At which biaxial strain in the (001) plane does the volume per atom of SiGe5N8 (Pm) reach 12.126 Å³, within 0.020 Å³? We answered this with calculations using r2SCAN in VASP 6.6.1. Calculations are available only at -1.5, -0.75, 0, +0.75 and +1.5 %, so the answer is limited to these settings.

At 0 %, the starting point, the result is 12.017 Å³. The value so far is too low, and since stretching a crystal usually gives it more volume, the next run moved to +0.75 %, which gave 12.124 Å³. The result falls within the tolerance, so no further runs are needed. In total the search took two runs.